This section asks one question. What strain along [010] under uniaxial stress gives In2SbCl (Pmn2_1) a uniaxial stress of 0.726 GPa, within 0.080 GPa? Runs with PBEsol in the unnamed plane-wave code settle it. Only the settings -2, -1, +1 and +2 % are available for runs.

A first run at +1 % gives 0.392 GPa. The current result is too low. Because more stretching needs more tensile stress, the search turned to +2 %, which gave 0.767 GPa. This is within the tolerance, and the search ends. Interpolation between the runs puts an exact value of 0.726 GPa near +1.89 %.